Calculations with PBE in VASP 6.6.1 are used to find the biaxial strain in the (10-10) plane at which the minimum direct gap of Mg4ZnO5 (R-3m) comes to 3.5 eV, allowing a deviation of 0.1 eV. Calculations can be performed only at the following settings: -3, -1.5, 0, +1.5 and +3 %.

Starting at 0 %, one obtains 3.2 eV. The result lies below the target. To establish which way to move, a second run is made at +3 %, yielding 2.8 eV. As the previous change moved the result away from the target, the search turns to the other side, to -3 %. The value there is 3.5 eV. It agrees with the target of 3.5 eV within the tolerance, which concludes the search.